Finding the biaxial strain in the (100) plane that gives Al4Te2SeS (Pm) the wanted minimum direct gap

The aim was to find the biaxial strain in the (100) plane at which Al4Te2SeS (Pm) has a minimum direct gap of 1.59 eV, to within 0.01 eV, using PBE calculations in VASP. Calculations are available only at -0.5, 0, +0.5 and +1 %, so the answer is limited to these settings.

A first calculation at 0 % yields 1.56 eV.

Since the value is too low and one run cannot tell which way to go, we checked -0.5 % as well and found 1.59 eV. That is close enough to the target, 1.59 eV, and the search stops here after two runs.